At which biaxial strain in the (100) plane does the Fermi velocity of WMo (Cmmm) reach 7.74 ×10⁵ m/s, within 0.02 ×10⁵ m/s? Calculations with LDA in SIESTA 5.4.2 answer this. Calculations can be run only at the settings 0, +0.8, +1.6 and +2.4 %, so the answer has to be taken from among these values.

A first run is made at 0 %. It gives 7.95 ×10⁵ m/s. The first run used a setting at one end of the available range, and its result was too high. Only settings on one side of it remain, so the next run uses +0.8 %, which gives 7.87 ×10⁵ m/s. The last two results, joined by a straight line, reach the target at about +2.10 %. A run at +2.4 %, the nearest setting, gives 7.57 ×10⁵ m/s. A straight line through the last two runs reaches the target at about +1.49 %. The nearest available setting is +1.6 %, which gives 7.73 ×10⁵ m/s. This meets the target of 7.74 ×10⁵ m/s within the tolerance, and no further runs are needed.

All runs from the preceding steps appear in the table below, kept in the order in which they were made.

| strain (%) | mean Fermi velocity (×10⁵ m/s) |
|---|---|
| 0 | 7.95 |
| 0.8 | 7.87 |
| 2.4 | 7.57 |
| 1.6 | 7.73 |